Finding a transverse speed of sound match among crystals of space group P4/mmm

This search looks for a crystal among 12 crystals of space group P4/mmm whose transverse speed of sound comes to 4.553 km/s, to within 0.090 km/s. Each is calculated in turn with PBEsol in CP2K.

For each candidate, volume per atom is already known from earlier calculations:

| candidate | volume per atom (Å³) |
|---|---|
| NbCo2Ru | 12.511 |
| Pb2SeS | 28.188 |
| HfTiC2 | 11.178 |
| MgZnO2 | 9.797 |
| BaTaNO2 | 13.676 |
| HfAl | 18.506 |
| Al2CoRu | 12.425 |
| AuSn | 21.850 |
| HfTaC2 | 11.485 |
| Ba2NbGaO6 | 13.426 |
| MnPt | 14.648 |
| GeSnS2 | 22.141 |

Earlier results for crystals of space group P4/mmm show that a larger volume per atom mostly comes with a lower transverse speed of sound. This guides the choice of candidate.

Run 1, BaTaNO2: 3.935 km/s. This lies below the target. A crystal with a smaller volume per atom is tried next: HfTiC2, at 11.178 Å³. The result is 4.497 km/s. The result is close enough to 4.553 km/s, so this crystal is the one. Search finished.